## Locating a crystal with a set density among crystals that contain fluorine

The density of 10 crystals that contain fluorine is calculated one candidate at a time, with PBEsol in CP2K, until one reaches 4.94 g/cm³ within 0.10 g/cm³. Known mean atomic mass of the candidates:

| candidate | structure | mean atomic mass (u) |
|---|---|---|
| KNaF2 | R-3m | 25.02 |
| NaTlF2 | R-3m | 66.34 |
| LaOF | P4/nmm | 57.97 |
| CdF2 | fluorite | 50.14 |
| Sr2Ti2P2OF2 | I4/mmm | 42.99 |
| RbCdF3 | cubic perovskite | 50.97 |
| Cs2SiF6 | Fm-3m | 45.32 |
| CsNaF2 | R-3m | 48.47 |
| MnInF3 | R3m | 45.35 |
| NbAsF | Cmmm | 62.28 |

Earlier results for crystals that contain fluorine show that a higher mean atomic mass mostly goes with a higher density. This guides the choice of candidates.

Starting with Cs2SiF6 gives a density of 3.81 g/cm³.

The value lies below the target, so LaOF is chosen for its higher mean atomic mass, 57.97 u. It yields 6.07 g/cm³.

Following a linear estimate, the target should lie at a mean atomic mass of about 51.65 u. No remaining crystal is closer to this than RbCdF3, at 50.97 u. Its result is 4.84 g/cm³.

That is close enough to the target, and this crystal is the one looked for.